### Tuning the mean nearest-neighbour distance of La2InAgSb4 (P-4m2) by pressure

This search concerned the pressure needed for La2InAgSb4 (P-4m2) to reach a mean nearest-neighbour distance of 3.118 Å, within 0.004 Å. The mean nearest-neighbour distance was calculated with PBEsol, using SIESTA 5.4.2. The calculations were restricted to the settings 0, 1.5, 3 and 6 GPa, and no other values were accessible.

The first value obtained, at 0 GPa, was 3.131 Å. At this stage the result was too high. It is known that pressure usually brings the atoms closer together, so the search moved to 1.5 GPa. There the value was 3.111 Å. Although the target of 3.118 Å fell between the results for the neighbouring settings 0 GPa and 1.5 GPa, both missed it by more than the tolerance. The best of them was 1.5 GPa, which gave 3.111 Å. A linear estimate put the target at about 1.0 GPa.